Steering Ga3AlN4 (Cm) towards a target band gap through the shear strain between [001] and [010]

The question is simple: for which shear strain between [001] and [010] does the band gap of Ga3AlN4 (Cm) come to 2.60 eV, within a margin of 0.01 eV? Calculations with LDA in Quantum ESPRESSO supply the answer. The choice is limited, as the calculations can be carried out only at 0, +1.5, +3 and +4.5 %.

A first calculation at +3 % comes out at 2.52 eV. The result lies below the target. To learn which way to move, we need a second point, so the next run is at +4.5 %. It comes out at 2.46 eV.

A straight line through the last two runs reaches the target at about +1.0 %. The nearest available setting is +1.5 %, which gives 2.57 eV. On a straight line through the last two points, the target falls at about +0.7 %. The closest setting we can use is 0 %, and it yields 2.60 eV. Close enough to the target of 2.60 eV, that result ends the search.